For GeC (R-3m), the aim was to find the strain along [1-100] under uniaxial stress at which the volume per atom came to 12.93 Å³, to within 0.01 Å³. This was done by calculations with GFN1-xTB, using tblite 0.8.0. No settings other than 0, +1, +2 and +3 % could be used for the runs.

A first run was made at +2 %. It gave 13.08 Å³. So far the result had been too high. It is known that stretching a crystal usually gives it more volume. The search therefore moved to 0 %, and this gave 12.92 Å³. This lay within the tolerance of the target, and the search ended there after two runs. An interpolation between the runs placed a value of exactly 12.93 Å³ at about +0.12 %.